### Screening crystals that contain aluminium for a given band gap

Among 14 crystals that contain aluminium, one with a band gap of 0.8 eV within 0.2 eV is sought. Each candidate is calculated separately using PBE+D3(BJ) in Quantum ESPRESSO.

For each candidate, the formation energy is already known from earlier calculations and is shown in the table.

```
candidate	formation energy (eV/atom)
AlB6N7 (Fmm2)	-1.145
AlCuF4 (Cmmm)	-2.502
Al2CO (Ima2)	-1.166
AlTlTeSe (R3m)	-0.237
AlPS4 (P-42c)	-0.663
Al2O3 (R-3)	-2.987
Al6SiGe (P-6m2)	0.102
AlB6SbN6 (Fmm2)	-0.589
AlB5N6 (R32)	-1.089
AlP2N3 (P3m1)	-0.142
Al3B5N8 (Pm)	-0.855
AlSb2AsP2 (Cm)	0.059
AlGa3In4Se4S4 (Pm)	-0.588
AlCuBr2Cl2 (Cm)	-1.040
```

Earlier results for crystals that contain aluminium show that those with a higher formation energy mostly have a smaller band gap. This was used to guide the choice.

1. AlB5N6 is calculated first. Its band gap is 3.8 eV.
2. Since the value is too high, the next candidate should have a higher formation energy. Al6SiGe (0.102 eV/atom) is chosen and gives 0.0 eV.
3. From the last two results, a linear estimate gives roughly -0.149 eV/atom for the formation energy. The candidate left that comes nearest is AlP2N3 (-0.142 eV/atom). It gives 0.0 eV.
4. Too low a value calls for a lower formation energy. The next candidate, AlGa3In4Se4S4 with -0.588 eV/atom, gives 0.8 eV.

With this result the search is complete: this crystal is the one required.